The bulk modulus of crystals of space group P3m1 and the search for a prescribed value

The aim is to identify, among 13 crystals of space group P3m1, one with a bulk modulus of 119.28 GPa within 6.00 GPa. The candidates are calculated one after the other with r2SCAN in the unnamed plane-wave code.

The table below lists the mean nearest-neighbour distance of the candidates, as obtained in earlier calculations.

```
candidate  mean nearest-neighbour distance (Å)
In4SbAs2P                               2.6419
HfAl2W3C2                               2.2965
Ga4SbAs2P                               2.4499
Ga3InP4                                 2.3840
ZrCuN2                                  2.0154
Al6SbAs5                                2.4717
Al4SbAs2P                               2.4586
CuPdSnSb                                2.6807
MgZn3O4                                 1.9704
In3Sb2As                                2.7402
AlGaInP3                                2.3919
TiNb2MoN4                               2.1824
Al3AsPN                                 2.1573
```

For crystals of space group P3m1, a larger mean nearest-neighbour distance has mostly been found to go with a lower bulk modulus in earlier results, and the choice of the next candidate is guided accordingly.

The search begins with HfAl2W3C2, and its bulk modulus is found to be 203.87 GPa. The value is too high. The next candidate is therefore In4SbAs2P, whose mean nearest-neighbour distance is larger, at 2.6419 Å, and for which 54.75 GPa is obtained. A straight line through the last two points meets the target at a mean nearest-neighbour distance of about 2.4924 Å. The candidate nearest to this among those left is Al6SbAs5 (2.4717 Å), which gives 71.33 GPa. A crystal with a smaller mean nearest-neighbour distance is needed because the last value is too low. The choice falls on Ga3InP4 (mean nearest-neighbour distance 2.3840 Å), which gives 80.56 GPa. For a target of 119.28 GPa, the results and the rule of the search point to a mean nearest-neighbour distance between 2.2965 Å and 2.3840 Å. None of the candidates not yet computed has a mean nearest-neighbour distance in this range, and the search was therefore concluded after four runs. The closest result was that of Ga3InP4, at 80.56 GPa.